Control of the volume per atom of AgCNO (Cmcm) by biaxial strain in the (010) plane

The target is a volume per atom of 15.156 Å³ ± 0.020 Å³ for AgCNO (Cmcm). The required biaxial strain in the (010) plane is found from rVV10 runs in the unnamed plane-wave code. The accessible settings are restricted to -0.8, 0, +0.8 and +1.6 %.

A first calculation at 0 % yields 15.305 Å³. The current value is too high, and stretching a crystal usually gives it more volume. The search therefore moves to -0.8 %, with 15.150 Å³. This satisfies the tolerance, and the search is complete after two runs.